The goal is the biaxial strain in the (001) plane that brings the density of BaSrRhO4 (I4mm) to 6.320 g/cm³, with a tolerance of 0.020 g/cm³. The runs use PBEsol in VASP 6.6.1. The available runs cover -2.4, -1.2, 0, +1.2 and +2.4 % and no other settings.

We start at 0 % and obtain 6.522 g/cm³. The value so far is too high. Since stretching a crystal usually lowers its density, the search moves to +2.4 %, which gives 6.314 g/cm³.

That is within the tolerance, which ends the search after two runs. To reach exactly 6.320 g/cm³, interpolation between the runs suggests a setting of about +2.33 %.